At what biaxial strain in the (111) plane does the band gap of SiC (zinc blende) reach 1.686 eV, within 0.009 eV? Calculations with rSCAN in VASP answer this. For this search, the available settings are 0, +1, +2 and +3 %. Values in between cannot be calculated.

First try: 0 %. This gives 1.744 eV.

Because the first run sat at the end of the range and came out too high, only one side can be searched. +1 % is tried next. It yields 1.682 eV.

It meets the tolerance. In total the search took two runs.